The task: find one of 13 crystals of space group Cm whose bulk modulus is 48.6 GPa, within 4.0 GPa. We calculate candidates one by one with SevenNet-l3i5 in SevenNet 0.13.0.

Earlier calculations give the volume per atom of each candidate. The table lists them.

| candidate | volume per atom (Å³) |
|---|---|
| Al2Ga2InSb4As | 29.85 |
| Al3GaInAs5 | 24.84 |
| MnFe2Ni2Pd | 12.55 |
| AlGa2In2As3P2 | 24.61 |
| Al3In5P4N4 | 18.56 |
| Al3InSb2AsP | 27.53 |
| Cr5Te3S5 | 19.69 |
| Cd4TeSeS2 | 29.47 |
| MnCdTeSe | 30.61 |
| AlGa2In2As4P | 25.26 |
| ZrHfPb2O6 | 14.96 |
| W3Si5Ge | 14.01 |
| Al4As3P | 22.73 |

We draw on earlier results for crystals of space group Cm. In these, a larger volume per atom mostly means a lower bulk modulus. That steers the choice. The search begins with W3Si5Ge, at a bulk modulus of 218.8 GPa. The result lies above the target. The next candidate needs a larger volume per atom. We take MnCdTeSe (30.61 Å³) and get 42.2 GPa. The last two results give a linear estimate: a volume per atom of about 30.01 Å³. We take Al2Ga2InSb4As, at 29.85 Å³, as the nearest remaining candidate. It gives 42.4 GPa. We need a higher value, so we move to a smaller volume per atom. Cd4TeSeS2 has 29.47 Å³ and gives 46.2 GPa. So this crystal is the one we want. The search ends.